### Adjustment of the work function of In (bcc) through the thickness of a film with (111) faces

The question addressed here is which thickness of a film with (111) faces yields a work function of 3.954 eV for In (bcc), within 0.010 eV. It is answered by PBEsol calculations in Quantum ESPRESSO 7.5. The settings accessible to the calculations are restricted to 4.3, 6.4, 8.6 and 10.7 Å.

Starting at 4.3 Å, the calculation yields 4.135 eV. With the first run placed at the extreme setting and its value too high, all remaining candidates lay on one side. Of these, 6.4 Å was calculated next and yielded 4.008 eV. The previous step went in the right direction but not far enough. The next calculation is therefore performed further on, at 10.7 Å, and gives 3.846 eV. A setting between 6.4 Å and 10.7 Å is required, since the target lies between their results. At 8.6 Å, 3.953 eV is obtained. The result therefore agrees with the target of 3.954 eV within the tolerance, so no further runs were made. In total, four runs were required.